Searching crystals of space group P4/mmm for a chosen volume per atom

Among 14 crystals of space group P4/mmm, which one has a volume per atom of 15.7 Å³ (within 0.4 Å³)? We compute candidates singly with LDA in VASP 6.6.1.

The candidates and their known mean atomic masses:

```
candidate   mean atomic mass (u)
SrZrFe2O6                   38.7
Ba2ZrTiO6                   51.0
Sr2HfSnO6                   56.8
LaScAl2O6                   33.4
TiRuSi2                     51.3
Li5ZrAs2N                   32.2
NaTaSO2                     53.6
Pb2TeS                     143.5
CaCuO2                      33.9
Zr2HfFe                    104.2
ZnIn2AgPt4                 147.9
Cd4Se3S                     89.8
Ti2TaAl3                    59.6
Ba2TiRuO6                   52.0
```

For crystals of space group P4/mmm, earlier results link a higher mean atomic mass mostly to a larger volume per atom. We pick candidates with this in mind.

Li5ZrAs2N comes first. Its volume per atom is 14.5 Å³. We need a higher mean atomic mass and take SrZrFe2O6, with 38.7 u. It returns 9.9 Å³. The result for SrZrFe2O6 moves away from the target, against the rule of thumb, so the mean atomic mass is not all that counts. The search continues. Since the value is too low, we choose Zr2HfFe, with a higher mean atomic mass of 104.2 u, and obtain 17.9 Å³. A linear estimate from the last two results suggests a mean atomic mass of roughly 86.2 u. The closest remaining candidate is Cd4Se3S (89.8 u), which yields 21.1 Å³. This result for Cd4Se3S departs from the target despite its mean atomic mass, so the rule of thumb has limits. The search goes on. We need a lower mean atomic mass and take Ba2ZrTiO6, with 51.0 u. It returns 13.4 Å³. A straight line through the last two results places the target at a mean atomic mass of about 62.6 u. Among the remaining candidates, Ti2TaAl3 comes nearest, with 59.6 u, and gives 15.6 Å³. The result satisfies the target 15.7 Å³, so the search ends here. It takes six runs.